This exercise finds the biaxial strain in the (001) plane giving Ti4B3C (Pm) a density of 4.84 g/cm³, within 0.01 g/cm³. All runs are PET-OMAD-S calculations in UPET. The calculations can be set up for the following settings and no others: 0, +0.8, +1.6 and +2.4 %.

Starting at 0 % gives 4.90 g/cm³. It is known that stretching a crystal usually lowers its density. The value so far is too high, so the next run uses +1.6 %, with a result of 4.78 g/cm³. The last two runs define a line that meets the target near +0.80 %. Running at +0.8 %, the nearest setting, gives 4.84 g/cm³. The deviation from the target of 4.84 g/cm³ is within the tolerance, so no further runs are needed.

Below, the runs described above are listed in the order they were made.

```
strain (%)  density (g/cm³)
0                      4.90
1.6                    4.78
0.8                    4.84
```